## Choice of a crystal with a prescribed band gap from crystals that contain nitrogen

Among 12 crystals that contain nitrogen, one with a band gap of 0.23 eV, within 0.03 eV, was sought by calculating candidates in sequence with GPAW and LDA. Before these calculations, I relaxed the crystal structures with PBE.

Below, each candidate is listed with its mean atomic mass, which is already known.

| candidate | structure | mean atomic mass (u) |
|---|---|---|
| GaInSbN | Pmm2 | 80 |
| Zr2HfVN4 | Pmm2 | 58 |
| Ga3In4BN8 | Pm | 49 |
| ScAlN2 | R-3m | 25 |
| GaInN2 | P3m1 | 53 |
| AlGa3In2N6 | Pm | 46 |
| Al4Ga4As5PN2 | Cm | 51 |
| Zr2Hf3C2N3 | Cm | 78 |
| TaWCN | Pmm2 | 98 |
| Hf2TiCrN4 | P-3m1 | 64 |
| YScInN3 | I4mm | 48 |
| Al2InN3 | R3 | 35 |

Among crystals that contain nitrogen, a higher mean atomic mass has mostly gone with a smaller band gap in earlier results. This guided the choice of candidates.

1. A first calculation for Hf2TiCrN4 gave 0.00 eV.
2. To bring the value up, I chose GaInN2, whose mean atomic mass is lower at 53 u. Its result was 0.22 eV.

With this result inside the tolerance, this crystal is the one sought, found after two runs.